Which of 12 crystals that contain ruthenium has a degree of spin polarisation near the Fermi level of 32.27 %, within 4.00 %? The candidates were calculated one at a time with r2SCAN in VASP to answer this. The geometries were taken from an earlier relaxation with PBEsol. The candidates are listed below together with their mean atomic mass, known in advance.

| candidate | mean atomic mass (u) |
|---|---|
| GaRu3 (Fm-3m) | 93.2 |
| CoNiPtRu (Pmm2) | 103.4 |
| CoRu2 (Fmmm) | 87.0 |
| LaRu3Pb2 (P6/mmm) | 142.8 |
| RuBiO3 (R3m) | 71.6 |
| AlCoPtRu2 (I4mm) | 96.6 |
| Al2Ru5 (R-3m) | 79.9 |
| Mn6PtRuN2 (P4/mmm) | 65.4 |
| Sr2ZrRuO6 (I4/m) | 46.4 |
| CoNi2Ru (F-43m) | 69.3 |
| ZrMn2Ru4Mo (R-3m) | 87.7 |
| BaRu2PbO6 (I-42m) | 64.3 |

Since earlier results for crystals that contain ruthenium mostly pair a higher mean atomic mass with a lower degree of spin polarisation near the Fermi level, candidates were chosen with this in mind.

The first candidate is RuBiO3, whose degree of spin polarisation near the Fermi level comes out as 93.24 %.

Since the result lies above the target, the next candidate has a higher mean atomic mass. It is CoNiPtRu, at 103.4 u, and it gives 9.05 %.

The two most recent results, joined by a straight line, point to a mean atomic mass near 94.6 u, and GaRu3, with 93.2 u the closest of those left, gives 29.31 %.

The search closes with GaRu3, whose value of 29.31 % meets the target of 32.27 %, after three runs.